So here's the problem: of 8 crystals of four elements, which one has a minimum direct gap of 3.8 eV, to within 0.1 eV? We'll compute the minimum direct gap one candidate at a time, with r2SCAN in VASP 6.6.1. From earlier calculations, we already know the mean nearest-neighbour distance of each candidate:

| candidate | mean nearest-neighbour distance (Å) |
|---|---|
| AlGaSbAs (P3m1) | 2.514 |
| SrZr2PbO6 (Amm2) | 2.135 |
| ScInCu2O4 (P2/m) | 1.912 |
| KLaSn2O6 (P4/mmm) | 2.186 |
| Ti3SnPb2O9 (P-3m1) | 2.125 |
| LuNbPb2O6 (P4/mmm) | 2.178 |
| NaSeCN (R3m) | 1.687 |
| MgZn3Te2S2 (P3m1) | 2.473 |

For crystals of four elements, the mean nearest-neighbour distance and the minimum direct gap have mostly moved in opposite directions in earlier results: a larger mean nearest-neighbour distance, a smaller minimum direct gap. That tells us where to look next.

So we try ScInCu2O4 first, and the minimum direct gap is 1.7 eV.

We're under the target, so the next candidate should have a smaller mean nearest-neighbour distance. NaSeCN has 1.687 Å, and it comes out at 3.8 eV.

This is close enough to the target of 3.8 eV, so the search can stop with this crystal.